The aim is to find the share of Li replaced by Mg at which LiAlO2 (P4_12_12) has a lattice parameter c of 6.2796 Å to within 0.0050 Å. Each run is an r2SCAN+D4 calculation in the unnamed code. Runs are restricted to 0, 6.25, 12.5 and 25 %, with no intermediate settings possible.

The search begins at 0 %, with a result of 6.2271 Å. Too low a value from the first run, made at the outermost setting, leaves one side to search. Running 12.5 % next yields 6.2817 Å. This meets the target within the tolerance, which ends the search.